The question is which of 14 crystals that contain magnesium has a transverse speed of sound of 3.39 km/s, within 0.07 km/s. The transverse speed of sound is calculated for one candidate at a time with PET-OMat-S in UPET. The candidates are listed with their known mean atomic mass.

| candidate | mean atomic mass (u) |
|---|---|
| MgZnCd2Se4 (Amm2) | 78.8 |
| Mg3Zn2Cd5Se4S6 (P1) | 63.7 |
| Mg4VN4 (P-43m) | 22.7 |
| Mg3Cd3Te5Se (Cm) | 93.9 |
| MgHgS2 (P-4m2) | 72.3 |
| Mg3Zn5Cd2Te10 (Pm) | 95.0 |
| LiMg7 (P-6m2) | 22.1 |
| MgZnCd2Se4 (Cm) | 78.8 |
| CaMgGaAgSe4 (I-4) | 69.7 |
| Mg2TeSe (R3m) | 63.8 |
| Mg2ZnHg2Te5 (Cm) | 115.3 |
| Li2MgSiS4 (Pmn2_1) | 24.3 |
| MgZn3Te4 (P-43m) | 91.4 |
| MgZnCd2Te3Se (Pmm2) | 97.0 |

Earlier results for crystals that contain magnesium show that those with a higher mean atomic mass mostly have a lower transverse speed of sound. This was used to guide the choice of candidates. Mg3Zn5Cd2Te10 is calculated first, and its transverse speed of sound comes out as 1.83 km/s. Since the value is too low, a lower mean atomic mass is looked for. Mg3Zn2Cd5Se4S6 (63.7 u) is chosen and gives 2.14 km/s. With the result below the target, Li2MgSiS4 is calculated next, as its mean atomic mass of 24.3 u is lower. This yields 3.00 km/s. The result is below the target. LiMg7, whose mean atomic mass is lower (22.1 u), is calculated next, and 3.41 km/s is obtained. The search is complete at this point. The crystal sought is this one, found after four runs.